### Looking through crystals of three elements for the right effective electron mass

Which of the 10 crystals of three elements has an effective electron mass of 0.293 mₑ, give or take 0.020 mₑ? I checked one candidate at a time with PBE calculations in Elk. For the geometries, I used structures relaxed with r2SCAN.

For each candidate, the minimum direct gap is known from previous calculations:

| candidate | minimum direct gap (eV) |
|---|---|
| NaTaN2 (R-3m) | 1.92 |
| Al2SbAs (P-4m2) | 0.72 |
| LaAgO2 (R-3m) | 3.15 |
| CdZnS2 (R3m) | 1.33 |
| Cs2ClF (R-3m) | 5.03 |
| NaNbN2 (R-3m) | 1.34 |
| Mg2TeS (P4/mmm) | 1.26 |
| NaSbN2 (R-3m) | 2.09 |
| LuAgO2 (R-3m) | 2.93 |
| B2PN (P-4m2) | 0.51 |

Among crystals of three elements, a larger minimum direct gap has mostly gone with a larger effective electron mass in earlier results. That steered which candidate I picked next.

I started with NaTaN2, which gave 0.615 mₑ. The value was above the target. Going to a smaller minimum direct gap meant B2PN, at 0.51 eV, which gave 0.296 mₑ. That matches the target of 0.293 mₑ, so the search among the crystals ended here after two runs.